## Controlling the volume per atom of Zr3CN2 (P-3m1) through the strain along [1-100] under uniaxial stress

Calculations with MACE-MPA-0 in MACE 0.3.16 were used to establish the strain along [1-100] under uniaxial stress at which Zr3CN2 (P-3m1) attained a volume per atom of 12.487 Å³, with a tolerance of 0.007 Å³. The grid of settings comprised 0, +0.75, +1.5 and +2.25 % only.

The search began at +0.75 %, where the value was 12.531 Å³. Because stretching a crystal usually gives it more volume, and the result up to that point was too high, 0 % was chosen next. It gave 12.485 Å³. This was within the tolerance, and the search ended.